The goal is the biaxial strain in the (001) plane at which ZnSn7O8 (Pmm2) has a minimum direct gap of 1.337 eV, to within 0.004 eV. Each run uses LDA in GPAW. The geometries come from an earlier relaxation with r2SCAN+D3(BJ). Calculations can be done for -1.5, -1, -0.5 and 0 % and for no other setting.

A first calculation at 0 % gives 1.374 eV. The result is too high, and the first run sat at the edge of the range. So only one direction is left. Running -0.5 % gives 1.338 eV. That is within the tolerance, so no further run is needed. Total: two runs.